At which strain along [100] under uniaxial stress does the uniaxial stress of SnGeSiC (Pmn2_1) reach 1.90 GPa within 0.40 GPa? Determined by calculations with SevenNet-l3i5 in SevenNet. Of all settings, only -3, -1.5, +1.5 and +3 % can be used for runs.

Starting at -3 %, the result is -4.63 GPa. Current value: too low. Because more stretching needs more tensile stress, the search moves to +1.5 % and obtains 2.09 GPa. That matches 1.90 GPa within tolerance, and the search stops here, after two runs.